### Dependence of the minimum direct gap of BPO4 (I-4) on biaxial strain in the (001) plane, with a search for a set value

At which biaxial strain in the (001) plane the minimum direct gap of BPO4 (I-4) reaches 7.46 eV, within 0.01 eV, is determined below by a series of PBEsol calculations in Quantum ESPRESSO 7.5. The available runs are restricted to the settings 0, +0.5, +1 and +1.5 %.

The search starts at 0 %, where the result is 7.54 eV.

Because the initial run was made at the extreme setting and its value was too high, the search could continue in one direction only. At +0.5 % the value is 7.50 eV.

Drawing a straight line through the two most recent results gives about +1.00 % for the target. The run at +1 %, the nearest available setting, gives 7.46 eV.

With this result the target of 7.46 eV is met within the tolerance, and the search ends.